Among 12 crystals that contain indium, one with an elastic constant C13 of 76.58 GPa ± 4.00 GPa is to be found. r2SCAN calculations in the unnamed code are made for one candidate at a time.

From earlier calculations, the following values of volume per atom are available for the candidates:

```
candidate	structure	volume per atom (Å³)
ScAlIn2O6	P-6m2	11.86
In4Se3S3	R32	24.04
ScInO3	R32	12.24
ScGaIn2O6	P-6m2	12.16
AgInTe2	P-4m2	34.04
Al3GaIn2As6	P3m1	24.65
GaInSbP	R3m	27.44
ScInCu2O4	P-3m1	13.18
Y3Sc2InSb6	P3m1	28.21
In4CuPd	P4/mmm	21.31
LaScIn2O6	P-6m2	14.70
Th2InH4	I4/mcm	14.19
```

Previous calculations on crystals that contain indium mostly show a lower elastic constant C13 for those with a larger volume per atom. The search was guided accordingly.

1. The first candidate is Y3Sc2InSb6, for which 46.37 GPa is obtained.
2. Since the value is too low, a smaller volume per atom is looked for. In4Se3S3 (24.04 Å³) is chosen and gives 48.67 GPa.
3. The result is below the target. In4CuPd, whose volume per atom is smaller (21.31 Å³), is calculated next, and 57.42 GPa is obtained.
4. Fitting a straight line to the last two results gives a volume per atom of about 15.33 Å³. So LaScIn2O6 is next, at 14.70 Å³. Its result is 77.56 GPa.

This crystal is therefore the one that was sought, and the search ends after four runs.